At which share of Hf replaced by Zr does the lattice parameter c of HfS (WC type) come to 3.451 Å, within 0.001 Å? This is answered by MACE-MPA-0 calculations carried out in MACE. Results can be obtained at 0, 33.3, 66.7 and 100 % and at no intermediate or additional settings.

Starting at 0 %, the result is 3.438 Å. With the end of the range already tried and found too low, the remaining settings all lay on one side. Of these, 66.7 % was chosen next. It gave 3.461 Å. The linear estimate based on the last two runs is 38 %. Taking the nearest available setting, 33.3 %, yields 3.451 Å. With this, 3.451 Å is matched within the tolerance after three runs, and the search is closed.